Share of Ni replaced by Pt as a means of setting the maximum atomic spin moment of Ni (fcc)

The aim is to determine the share of Ni replaced by Pt for which Ni (fcc) attains a maximum atomic spin moment of 0.974 μB, within a tolerance of 0.020 μB. The calculations are carried out in VASP with LAK. The calculations start from structures that had already been relaxed at the PBE level. Calculations are available only at the following settings: 0, 25, 50 and 75 %.

The search begins at 75 %, where the result is 1.165 μB. At the extreme setting used first, the value was too high. This leaves only the settings on one side to be tried. The run at 25 % gives 0.974 μB. The result is within the tolerance, so no further run is needed. In total, two runs were made.